## Surface energy of Nb2N (P-31m) as a function of thickness of a film with (10-10) faces

Goal: find the thickness of a film with (10-10) faces at which Nb2N (P-31m) has a surface energy of 2.878 J/m², within 0.007 J/m². We use PBEsol calculations in Quantum ESPRESSO. Values are available at 4.6, 9.1, 13.7 and 18.2 Å. Other settings have no entries.

The search begins at 18.2 Å, with a result of 3.019 J/m². The first result, from an end setting, was too high. Settings on one side are all that is left. We try 13.7 Å next. The result is 3.018 J/m². The direction is right, but the step was too small. A run at 4.6 Å gives 2.879 J/m². The run at 4.6 Å gives 2.879 J/m² and meets the target of 2.878 J/m². It took three runs in all.